# Setting the volume per atom of Ga2O3 (R-3c) by adjusting the pressure

At what pressure does Ga2O3 (R-3c) reach a volume per atom of 9.85 Å³, to within 0.03 Å³? Calculations with PBE+D3(BJ) in SIESTA 5.4.2 answer this. Any answer must be taken from the settings that can actually be run, which are 0, 1.5, 3 and 6 GPa.

The search begins with a run at 0 GPa, giving 10.05 Å³. As pressure lowers the volume per atom, and the result so far is too high, 3 GPa is tried next. It yields 9.91 Å³. The result moved towards the target without reaching it, so 6 GPa, further along, is next. It yields 9.77 Å³. No setting meets the tolerance. The target of 9.85 Å³ lies between the results for 3 GPa and 6 GPa, which are neighbours among the available settings, but neither is close enough. The nearer of the two is 3 GPa, at 9.91 Å³. A straight line between the two results reaches the target at about 4.3 GPa.